Setting the density of Zn2PI (P3m1) by adjusting the share of I replaced by Br

The question here is at which share of I replaced by Br the density of Zn2PI (P3m1) reaches 4.596 g/cm³, to within 0.020 g/cm³. We answer it with PBEsol calculations in VASP. Any answer must be taken from the settings that can actually be run, which are 0, 33.3, 66.7 and 100 %.

We start at 100 %, which gives 4.312 g/cm³. With the first run at the end of the available range and its result too low, the search can only move one way. Next is 33.3 %, which gives 4.601 g/cm³. This meets the target of 4.596 g/cm³ within the tolerance, so no further runs are needed.